### Finding the share of As replaced by S that gives Ga2InAs2P (P3m1) a target distance to the site's neighbours

Calculations with PBE in the unnamed plane-wave code are used to find the share of As replaced by S at which Ga2InAs2P (P3m1) has a distance to the site's neighbours of 2.6022 Å, within 0.0010 Å. The set of permitted settings is limited to 0, 5.56, 12.5 and 25 %.

Starting at 12.5 %, the run returns 2.5991 Å. The value is below the target, and the direction is not yet known. A second run is made at 5.56 %, giving 2.5900 Å.

Wrong direction, so the next run is placed at 25 %, on the other side, with the result 2.6025 Å. This is within the tolerance of the target, and the search ends after three runs. Between the runs, interpolation gives about 23.90 % for exactly 2.6022 Å.